The aim is to find the pressure at which the density of Y2TaNbO8 (P2) reaches 6.98 g/cm³, within 0.02 g/cm³. This is determined by calculations with PET-OMAD-S in UPET. Calculations are available only at the following settings: 0, 4, 8 and 12 GPa.

A first calculation at 0 GPa gives 6.65 g/cm³.

It is known that pressure raises the density. As the value was too low, the search moved to 8 GPa, and the result was 6.98 g/cm³. This meets the target within the tolerance. In total, two runs were needed.